In this section, 14 crystals of space group R3m that contain nitrogen were searched for one with a mean nearest-neighbour distance of 2.177 Å to within 0.010 Å. The runs were made one after another with PBEsol in VASP.

The mean atomic mass of each candidate was already known and is listed in the following table.

<table>
<tr><th>candidate</th><th>mean atomic mass (u)</th></tr>
<tr><td>Ti2VMo2N5</td><td>40.9</td></tr>
<tr><td>SiGe4SnN8</td><td>39.2</td></tr>
<tr><td>Zr2Nb3C2N3</td><td>52.7</td></tr>
<tr><td>Nb3CN</td><td>60.9</td></tr>
<tr><td>Al2Ga3P4N</td><td>40.1</td></tr>
<tr><td>Al4InSb4N</td><td>72.4</td></tr>
<tr><td>Zr3HfCN3</td><td>63.3</td></tr>
<tr><td>Ga8As4P3N</td><td>60.3</td></tr>
<tr><td>Al4AsN3</td><td>28.1</td></tr>
<tr><td>Zr2Hf2N3</td><td>83.1</td></tr>
<tr><td>ZrSi3GeSnN8</td><td>34.2</td></tr>
<tr><td>Al2B3N5</td><td>15.6</td></tr>
<tr><td>Nb3VC2N2</td><td>47.7</td></tr>
<tr><td>TiNb4C2N3</td><td>48.6</td></tr>
</table>

The selection was guided by earlier results for crystals of space group R3m that contain nitrogen, in which the mean nearest-neighbour distance was mostly larger where the mean atomic mass was higher.

For Zr2Nb3C2N3, the first candidate, the mean nearest-neighbour distance was 2.224 Å. As the value was above the target, TiNb4C2N3 was calculated next, having a lower mean atomic mass, 48.6 u. It gave 2.172 Å. This result met the target of 2.177 Å within the tolerance, so the crystal sought had been identified after two runs.